**Search for a target surface energy among films with (110) faces**

We sought the crystal among 9 films with (110) faces whose surface energy is 0.67 J/m², within 0.02 J/m². The surface energy was calculated for one candidate at a time with PET-MAD-S 1.6+D3(BJ) in UPET.

The table below lists the mean nearest-neighbour distance of each candidate, taken from earlier calculations.

| candidate | crystal structure | film | mean nearest-neighbour distance (Å) |
|---|---|---|---|
| BaO2(110) | I4/mmm | 10.7 Å | 1.87 |
| AlSb(110) | zinc blende | 15.4 Å | 2.65 |
| AgCl(110) | rock salt | 9.6 Å | 2.70 |
| RbK2Cl3(110) | I4/mmm | 9.5 Å | 3.12 |
| CaCl2(110) | fluorite | 9.4 Å | 2.76 |
| CuInS2(110) | I-42d | 7.9 Å | 2.29 |
| ZnTe(110) | zinc blende | 19.7 Å | 2.61 |
| LaVO4(110) | I4_1/amd | 5.3 Å | 1.81 |
| Ba2CaMoO6(110) | Fm-3m | 9.0 Å | 2.11 |

For films with (110) faces, earlier results indicate that the surface energy is mostly lower where the mean nearest-neighbour distance is larger. The choice of candidates follows this trend.

The first candidate was RbK2Cl3(110), with a surface energy of 0.21 J/m². With the result below the target, we turned to ZnTe(110), whose mean nearest-neighbour distance of 2.61 Å is smaller. It yielded 0.48 J/m². Drawing a straight line through the last two results gives a mean nearest-neighbour distance of about 2.25 Å for the target. We chose CuInS2(110), at 2.29 Å, and obtained 0.68 J/m². It is therefore the crystal that was looked for. The search required three runs.